**Selection of a candidate from crystals that contain selenium on the basis of density**

Which of 11 crystals that contain selenium has a density of 4.929 g/cm³ within 0.200 g/cm³? To answer this, candidates were calculated one after another using MACE-MPA-0 as implemented in MACE. The mean atomic mass of each candidate is already known and is listed below.

```
candidate	mean atomic mass (u)
Pb8Te6SeS (P-1)	158
Cd2SeS (R-3m)	84
AlH3Se3 (P2_12_12_1)	38
ScInCdSe4 (P222)	84
RbK3Te4Se (Ima2)	88
Hf2SeN2 (Immm)	93
In3AgSb2Se2 (P-4m2)	107
Ge2SnSe3 (Cm)	83
Mg6ZnSe7 (R-3m)	55
KGaSeO (Pmm2)	51
Sc2Ge3Te3Se3 (C2/m)	84
```

Among crystals that contain selenium, a higher mean atomic mass has in earlier results mostly gone with a higher density. The selection of candidates was guided accordingly.

Starting with Hf2SeN2, the calculated density is 8.750 g/cm³. This is too high, so a crystal with a lower mean atomic mass was chosen next: AlH3Se3, with a mean atomic mass of 38 u. It gives 3.633 g/cm³. Joining the last two points by a straight line suggests a mean atomic mass of roughly 52 u. We therefore calculated KGaSeO (51 u), the closest of those left, obtaining 3.741 g/cm³. The result is under the target, so we moved to Ge2SnSe3, a crystal with a higher mean atomic mass (83 u). Its value is 5.498 g/cm³. The value lies above the target. The next candidate, Mg6ZnSe7, has a lower mean atomic mass of 55 u and yields 4.397 g/cm³. The search ended without success. Judging from the values already computed and from the rule by which candidates were chosen, a suitable crystal would have its mean atomic mass in the range 55 u to 83 u. No remaining candidate meets this condition. Of those calculated, Mg6ZnSe7 came closest, at 4.397 g/cm³.